The question here is at which biaxial strain in the (001) plane the density of Rb3Ge3I6Br2Cl (Cm) reaches 4.33 g/cm³, within 0.01 g/cm³. We'll answer it with PBEsol calculations in GPAW. Keep in mind that the choices are -1.5, -0.75, 0, +0.75 and +1.5 %. We can't do a run at any other setting.

We start at 0 % and get 4.30 g/cm³.

We know that stretching a crystal usually lowers its density. With the current value too low, the sensible next step is -1.5 %, and that gives 4.36 g/cm³.

The linear estimate from the last two runs puts the target at about -0.75 %. At -0.75 %, the nearest option, we get 4.33 g/cm³.

So we're within the tolerance, and that ends the search.